We look for the biaxial strain in the (111) plane that gives ScSe (rock salt) a mean nearest-neighbour distance of 2.6826 Å, within 0.0010 Å, using WC calculations in GPAW. The available runs cover -4.5, -3, -1.5 and 0 % and nothing in between.

The search opens at 0 %, where the result is 2.7003 Å.

So far the result is too high, and stretching a crystal usually moves its atoms apart. That points the search toward -3 %, where the value becomes 2.6831 Å. With the target reached within the tolerance, no further runs are needed. In total the search took two runs.